The aim here is to find the biaxial strain in the (0001) plane at which the minimum direct gap of LiNbF6 (R-3) reaches 5.49 eV, within 0.01 eV. This is done with calculations using PBEsol in FLEUR. Only a fixed set of settings is available for the runs, namely -3, -2, -1 and 0 %.

A first run is made at 0 %, and it gives 5.46 eV. Since the first result was too low and it came from the setting at the very end of the range, the search had to move in the only direction left. This led to −1 %, which gave 5.49 eV. This is within the tolerance of the target, so the search ends here.